# Finding the biaxial strain in the (001) plane at which InBN2 (P-4m2) attains a chosen density

At what biaxial strain in the (001) plane does InBN2 (P-4m2) reach a density of 6.521 g/cm³, within 0.010 g/cm³? I addressed this with a series of PBEsol calculations in VASP 6.6.1. Calculations can be carried out only at the following settings: -3, -2, -1 and 0 %.

My first run used 0 % and gave a value of 6.436 g/cm³. Given that stretching a crystal usually lowers its density, and that the value so far was too low, the appropriate next setting was -2 %. At this setting I found 6.607 g/cm³. The last two runs, joined by a straight line, point to about -1.0 %. At -1 %, the closest available setting, I obtained 6.519 g/cm³. With this value inside the tolerance, I stopped the search after three runs in total.